Tuning of the strain normal to the plane of In6SbAs2P3 (P31m) by biaxial strain in the (0001) plane

For In6SbAs2P3 (P31m), the biaxial strain in the (0001) plane giving a strain normal to the plane of -1.46 % within 0.20 % is located with GFN1-xTB calculations in tblite 0.8.0. Results can be obtained at -2, -1, +1 and +2 % and at no intermediate or additional settings.

The calculation at -2 % yields 1.60 %. It is known that a crystal that is stretched in a plane usually gets thinner across it. With the current value too high, -1 % was therefore chosen next, and 0.78 % was obtained. The linear estimate based on the last two runs is +1.7 %. Taking the nearest available setting, +2 %, yields -1.49 %. Since the target is reached within the tolerance, the search is complete.